Task: pick out, from 12 films that contain tungsten, one with a surface energy of 2.518 J/m² (within 0.050 J/m²). The surface energy comes from EAM runs in LAMMPS 22 Jul 2025, one crystal per run. From earlier calculations we have the mean nearest-neighbour distance of all candidates. The table lists them.

| candidate | crystal structure | film | mean nearest-neighbour distance (Å) |
|---|---|---|---|
| AgW2(11-20) | CdI2 type | 11.6 Å | 2.7430 |
| TaW(010) | Cmm2 | 6.9 Å | 2.7582 |
| TaWMo2(010) | Cmm2 | 9.1 Å | 2.7304 |
| TaW6(001) | C2/m | 21.0 Å | 2.7299 |
| WMo4(100) | C2/m | 12.9 Å | 2.6940 |
| W2Mo(110) | C2/m | 9.0 Å | 2.7008 |
| WMo3(010) | Immm | 8.9 Å | 2.7106 |
| TiW5(010) | Cmmm | 20.2 Å | 2.7374 |
| WMo2(10-10) | CdI2 type | 11.5 Å | 2.6896 |
| TiTaW2(010) | Cmm2 | 4.6 Å | 2.7389 |
| TaW2(001) | Fmmm | 6.7 Å | 2.7719 |
| AuW(110) | CsCl type | 13.6 Å | 2.7853 |

Earlier results for films that contain tungsten show a pattern. Those with a larger mean nearest-neighbour distance mostly have a lower surface energy. This guides our choice.

We begin with WMo3(010). It gives 2.283 J/m². A smaller mean nearest-neighbour distance should bring the value up. So we try WMo4(100), at 2.6940 Å. The result is 2.450 J/m². Too low. The next candidate should have a smaller mean nearest-neighbour distance. We take WMo2(10-10) (2.6896 Å), which gives 2.556 J/m². This is the crystal we were looking for.